## Al2InAs3 (Imm2): solving for the strain along [001] under uniaxial stress that yields a given mean nearest-neighbour distance

At what strain along [001] under uniaxial stress does Al2InAs3 (Imm2) reach a mean nearest-neighbour distance of 2.4844 Å, to within 0.0004 Å? To find out, we run PBEsol calculations in VASP 6.6.1 at several settings. Only the following settings are available for runs: -1, 0, +1 and +2 %.

At 0 %, the first calculation comes out at 2.4815 Å. The result so far is too low. Since stretching a crystal usually moves its atoms apart, the next run moves to +1 %, which gives 2.4843 Å. Since the value is within the tolerance, the workflow stops at this point.